### Searching films that contain niobium for a target density of states near the Fermi level

Which of the 14 films that contain niobium reaches a density of states near the Fermi level of 1.218 states/eV per atom, within 0.030 states/eV per atom, follows from calculations with PBE in GPAW, run for one candidate at a time. Earlier calculations give the mean nearest-neighbour distance of each candidate, as the following table lists.

| candidate | crystal structure | film | mean nearest-neighbour distance (Å) |
|---|---|---|---|
| TaNb5P6(010) | Imm2 | 10.0 Å | 2.48 |
| ZrNbC2(11-20) | R-3m | 4.9 Å | 2.20 |
| TiTaNbC3(010) | Imm2 | 8.9 Å | 2.13 |
| NbMo6(111) | – | 13 Å, Nb at the surface | 2.64 |
| TiTaNbGe6(001) | – | 14 Å, Ti at the surface | 2.63 |
| NbW(010) | Cmme | 4.6 Å | 2.67 |
| NbGe2(0001) | P6_222 | 4.5 Å | 2.64 |
| TaNbAsP(010) | Imm2 | 8.5 Å | 2.53 |
| TaNbSe3(010) | P2_1/m | 3.4 Å | 2.52 |
| Nb2GeSe(100) | Imm2 | 5.2 Å | 2.57 |
| TaNbSi(11-20) | P3m1 | 6.7 Å | 2.51 |
| Ti2Nb4C3(10-10) | – | 8 Å, Ti at the surface | 2.13 |
| NbPS(001) | Immm | 6.0 Å | 2.45 |
| Ta3Nb(010) | Cmmm | 4.7 Å | 2.71 |

For films that contain niobium, earlier results link a larger mean nearest-neighbour distance to a higher density of states near the Fermi level in most cases. The choice of the next candidate follows this trend. ZrNbC2(11-20) comes first and gives 0.549 states/eV per atom. That is too low, so the next candidate has a larger mean nearest-neighbour distance: NbMo6(111), with a mean nearest-neighbour distance of 2.64 Å. It gives 0.956 states/eV per atom. Since the value lies below the target, the search picks Ta3Nb(010), whose mean nearest-neighbour distance of 2.71 Å is larger. It gives 1.361 states/eV per atom. A straight line through the last two results puts the target at a mean nearest-neighbour distance of about 2.69 Å. Among the remaining candidates, NbW(010) comes nearest (2.67 Å) and gives 1.201 states/eV per atom. The crystal therefore fits the target, which ends the search.